Determining the biaxial strain in the (110) plane that yields a target volume per atom in Re2MoO9 (P4/mmm)

For Re2MoO9 (P4/mmm), the biaxial strain in the (110) plane is to be found at which the volume per atom equals 14.229 Å³ within 0.040 Å³. To this end, a series of calculations is performed in UPET 0.3.1 with PET-OMat-S. Runs were possible at 0, +1.5, +3 and +4.5 % only, and the discussion below is confined to these settings.

The first calculation, at 0 %, gives 13.710 Å³. At +3 %, the calculation gives 14.227 Å³. This setting was selected because the preceding value was too low and because stretching a crystal usually gives it more volume. As this value is within the tolerance of the target, the search is concluded, having required two runs in total.